### Target work function: candidates from films with (10-10) faces

Aim: find among 12 films with (10-10) faces one whose work function is 4.899 eV, within 0.040 eV. Candidates are run one by one with PBEsol in GPAW.

From earlier work, the mean nearest-neighbour distance of each candidate is as follows.

\begin{tabular}{lrrr}
\hline
candidate & crystal structure & film & mean nearest-neighbour distance (Å) \\
\hline
ZnCu5(10-10) & P-3m1 & 6.6 Å & 2.47 \\
TaNb2N3(10-10) & R32 & 8.8 Å & 2.14 \\
CrPtSb2(10-10) & P-3m1 & 14.3 Å & 2.70 \\
GaCuAuSn(10-10) & – & 7 Å, Ga at the surface & 2.56 \\
Ru(10-10) & hcp & 11.6 Å & 2.61 \\
CaCdPb(10-10) & P-62m & 6.7 Å & 3.04 \\
Zr4PN3(10-10) & – & 11 Å, P at the surface & 2.31 \\
InAg3(10-10) & P-3m1 & 10.4 Å & 2.82 \\
RhPb(10-10) & P6/mmm & 6.5 Å & 2.72 \\
AlCd(10-10) & R-3m & 5.1 Å & 2.74 \\
RhTe2(10-10) & CdI2 type & 10.2 Å & 2.57 \\
CoPd(10-10) & – & 9 Å, Co at the surface & 2.51 \\
\hline
\end{tabular}

Among films with (10-10) faces, a larger mean nearest-neighbour distance has mostly gone with a smaller work function in earlier results. The search uses this as a guide.

First up is CrPtSb2(10-10), which gives 4.729 eV. The value falls short, so we pick Ru(10-10), with a smaller mean nearest-neighbour distance of 2.61 Å. Result: 4.923 eV. This crystal meets the target of 4.899 eV, so no further candidates need checking.